The question is at which pressure the volume per atom of MgB2 (P6/mmm) reaches 9.07 Å³, within 0.03 Å³. I answered it with PBE calculations in GPAW. The choice is limited to 0, 3, 6 and 9 GPa, so any answer has to be one of those.

At 0 GPa the result is 9.60 Å³.

The value so far is too high. Since pressure lowers the volume per atom, the next setting to try is 6 GPa, and that gives 9.23 Å³.

From the last two results, a straight line hits the target at roughly 8.6 GPa. The nearest setting, 9 GPa, gives 9.08 Å³.

The result is within the tolerance around the target, which ends the search after three runs.